### Picking one of the crystals of space group R3c that contain oxygen by its formation energy

Task: which of 9 crystals of space group R3c that contain oxygen has a formation energy of -2.34 eV/atom, within 0.04 eV/atom? We calculate the formation energy with RPA@r2SCAN in VASP 6.6.1, one candidate at a time. The crystal structures were relaxed beforehand with another method, r2SCAN.

For every candidate, the mean atomic mass is known in advance. Here it is.

| candidate | mean atomic mass (u) |
|---|---|
| AlGaO3 | 29 |
| VGaO3 | 34 |
| ScAlO3 | 24 |
| CaTiO3 | 27 |
| AlBiO3 | 57 |
| MgTiO3 | 24 |
| YGaO3 | 41 |
| ZnSiO3 | 28 |
| ZnGeO3 | 37 |

Which candidate comes next? For crystals of space group R3c that contain oxygen, earlier results help. A higher mean atomic mass there mostly means a higher formation energy. First we calculate ScAlO3. Its formation energy is -3.58 eV/atom. Too low. We move to a higher mean atomic mass and choose YGaO3, whose mean atomic mass is 41 u. The result is -2.99 eV/atom. This is too low. So we pick a crystal with a higher mean atomic mass: AlBiO3, with 57 u. It gives -2.33 eV/atom. This value is close enough to -2.34 eV/atom. We have found our crystal.